**Tuning the volume per atom of ZrHfN2 (P-3m1) by strain along [11-20] under uniaxial stress**

We ask at which strain along [11-20] under uniaxial stress the volume per atom of ZrHfN2 (P-3m1) reaches 11.89 Å³, within 0.01 Å³, and answer with r2SCAN calculations in VASP 6.6.1. Runs are available at -1.5, -0.75, 0, +0.75 and +1.5 % and at no other setting.

At 0 %, the first calculation yields 11.79 Å³. The value so far is too low. Since stretching a crystal usually gives it more volume, the search moves to +1.5 %, which gives 11.89 Å³. This is within the tolerance, so the search ends.